# Thickness of a film with (11-20) faces and the band gap of CdO (wurtzite)

The task is to find the thickness of a film with (11-20) faces at which the band gap of CdO (wurtzite) reaches 0.71 eV, within 0.03 eV. PBEsol calculations in Quantum ESPRESSO 7.5 provide the answer. We can run calculations only at 3.6, 5.4, 7.2 and 9.1 Å.

A first calculation at 5.4 Å returns 0.86 eV. With the value too high and only one run done, we test 9.1 Å to find the direction. It returns 0.56 eV.

The results at 5.4 Å and 9.1 Å fall on either side of the target, so we run 7.2 Å in between and obtain 0.70 eV. The result lies within the tolerance, which ends the search after three runs.

The runs described above appear below in chronological order.

```
thickness (Å)  band gap (eV)
5.4                     0.86
9.1                     0.56
7.2                     0.70
```